Which of the crystals of four elements has the wanted Debye temperature

Of 9 crystals of four elements, I want the one whose Debye temperature is 252.02 K, within 20.00 K. Calculations with PBEsol in VASP are done for one candidate at a time.

For each candidate, the table below lists the mean nearest-neighbour distance from earlier calculations.

```
candidate	structure	mean nearest-neighbour distance (Å)
Ga3InCd2O8	R-3m	2.0463
Ti2SiGeO8	I-4m2	1.7337
BaAgSF	P4/nmm	2.6220
MgCdHgTe3	Imm2	2.8002
ZnBe3Se2S2	R3m	2.1647
ZrHf2C2N	P3m1	2.2777
ScTaSi2O8	I-4m2	1.7040
Mg2AlCuSe4	I-42m	2.4483
Al2Cu2SO3	Pm	1.9482
```

The choice is guided by earlier results for crystals of four elements. In these, crystals with a larger mean nearest-neighbour distance mostly have a lower Debye temperature. The first candidate is MgCdHgTe3, and its Debye temperature comes out as 154.81 K. The result is below the target. I turn to a crystal with a smaller mean nearest-neighbour distance, BaAgSF (2.6220 Å), which gives 264.75 K. So this is the crystal that fits the target of 252.02 K. The search ends after two runs.